Here is how I found the biaxial strain in the (001) plane at which Nb3W3C5 (Cm) has a volume per atom of 11.936 Å³, to within 0.020 Å³. All runs were done with PBE in GPAW 26.7.0. The settings open to us are -1.6, -0.8, 0, +0.8 and +1.6 %, and no other values can be run.

The first setting was -0.8 %, with a result of 11.592 Å³. The value so far was too low, and since stretching a crystal usually gives it more volume, the next setting had to lie on the side that corrects this. I chose 0 %, which gave 11.707 Å³. On a straight line through the previous two points the target falls at about +1.59 %. Taking the nearest setting, +1.6 %, gave 11.944 Å³. This run, at +1.6 %, gave 11.944 Å³, which is close enough to 11.936 Å³, and so three runs were enough.

All of the runs described so far are listed below, from first to last.

```
strain (%)  volume per atom (Å³)
-0.8                      11.592
0                         11.707
1.6                       11.944
```